## The thickness of a film with (100) faces that gives LiSiNO (Pca2_1) a chosen minimum direct gap

Runs with PBEsol in Quantum ESPRESSO search for the thickness of a film with (100) faces that brings the minimum direct gap of LiSiNO (Pca2_1) to 3.59 eV, within 0.01 eV. Runs are possible only at 5.2, 7.8, 10.4 and 13 Å.

A first calculation at 10.4 Å returns 3.72 eV.

The value exceeds the target. To find the direction, a second run is made at 5.2 Å. Result: 3.50 eV.

The target lies between the results at 5.2 Å and 10.4 Å. So 7.8 Å, between them, comes next. It gives 3.60 eV.

This lies within the tolerance. Done in three runs.